Among 11 crystals that contain lead, which one has a volume per atom of 17.940 Å³ to within 0.700 Å³? I find out by calculating candidates one by one with GFN1-xTB, in tblite. Each candidate's mean atomic mass is given below. These values are known before the search starts.

```
candidate	mean atomic mass (u)
Si4Ge3PbC2 (R3m)	56
Si4Ge2PbC3 (R3m)	50
Si3Sn4Pb (Pmm2)	96
Si3Ge2PbC6 (P31m)	42
Ge6SnPb (P3m1)	95
Ge7Pb (Amm2)	89
Si2Ge2PbC5 (R3m)	47
CdPb4Se5 (I-4m2)	134
Ge7Pb (I-42m)	89
Ge7Pb (P3m1)	89
Si3Ge2PbC2 (Pm)	58
```

Earlier results for crystals that contain lead show that those with a higher mean atomic mass mostly have a larger volume per atom, and I use this to guide the choice.

Si3Sn4Pb comes first and gives 29.628 Å³. Since the result lies above the target, I choose a candidate with a lower mean atomic mass. It is Si4Ge2PbC3 (50 u), and the result is 16.055 Å³. Drawing a straight line through the two latest results, I expect the target at a mean atomic mass of roughly 56 u. Among those left, Si4Ge3PbC2, at 56 u, is nearest, and I obtain 18.253 Å³. This crystal meets the target of 17.940 Å³, so the search ends here.